## CdS (zinc blende): setting the volume per atom by changing the biaxial strain in the (111) plane

For CdS (zinc blende), the biaxial strain in the (111) plane is changed until the volume per atom is 23.649 Å³, within 0.030 Å³. All runs are done with LDA in SIESTA 5.4.2. Only the values -2.25, -1.5, -0.75 and 0 % can be sampled in the calculations.

We start at 0 %. The result is 24.019 Å³. The value is too high at this point. We moved to −1.5 %, since stretching a crystal usually gives it more volume. The new value is 23.648 Å³. This value is close enough to the target. The search is complete after two runs. The runs, interpolated, place an exact 23.649 Å³ at about −1.496 %.